The aim was to find, among 14 antimony-doped crystals, one whose substitution energy is 4.9 eV to within 0.2 eV. I used PBE+D3(BJ) in VASP and calculated one candidate at a time. The following table shows, for every candidate, the change in volume per atom known from earlier calculations.

| candidate | crystal structure | defect | change in volume (%) |
|---|---|---|---|
| InSe | P6_3/mmc | Sb-doped, cell of 32 atoms | 1.020 |
| Mo2Se3S | P3m1 | Sb-doped, cell of 36 atoms | 1.016 |
| ZrNbMo2S8 | P3m1 | Sb-doped, cell of 36 atoms | 2.835 |
| NbW2MoS8 | P-6m2 | Sb-doped, cell of 36 atoms | 2.523 |
| MoTeS | P3m1 | Sb-doped, cell of 36 atoms | -0.254 |
| TiMoSe2S2 | P-6m2 | Sb-doped, cell of 24 atoms | 3.128 |
| Sn3Se4S2 | Cm | Sb-doped, cell of 27 atoms | -0.539 |
| BiSCl | Pnma | Sb-doped, cell of 24 atoms | 3.090 |
| NbWS4 | R3m | Sb-doped, cell of 24 atoms | 3.414 |
| W3MoS8 | Pmm2 | Sb-doped, cell of 24 atoms | 2.477 |
| WSeS | P6_3mc | Sb-doped, cell of 24 atoms | 1.002 |
| ZrPtSe4 | P-3m1 | Sb-doped, cell of 24 atoms | 2.080 |
| GaIn3Se3S | P3m1 | Sb-doped, cell of 32 atoms | 0.858 |
| NbMoSe4 | P-6m2 | Sb-doped, cell of 24 atoms | 0.334 |

For antimony-doped crystals, earlier results indicate that a larger change in volume per atom mostly goes with a higher substitution energy, and I chose the candidates with this in mind. The first candidate is Sb-doped InSe, and its substitution energy comes out as 1.9 eV. Since the result is too low, the next candidate has a larger change in volume per atom. I chose Sb-doped NbWS4 (3.414 %), which gives 4.8 eV. This meets the target: Sb-doped NbWS4 gives 4.8 eV, after two runs in all.